The task is to find the pressure at which the volume per atom of CoSi2 (fluorite) reaches 12.427 Å³, within 0.040 Å³. Calculations with PBE in Quantum ESPRESSO 7.5 answer this. Calculations are available only at 0, 3, 6 and 12 GPa.

Run 1 is at 0 GPa and gives 12.829 Å³.

A result that is too high calls for a change of setting. The change is chosen because pressure lowers the volume per atom. 6 GPa is taken next. It yields 12.437 Å³. The result matches the target of 12.427 Å³ within the tolerance. No further run is needed.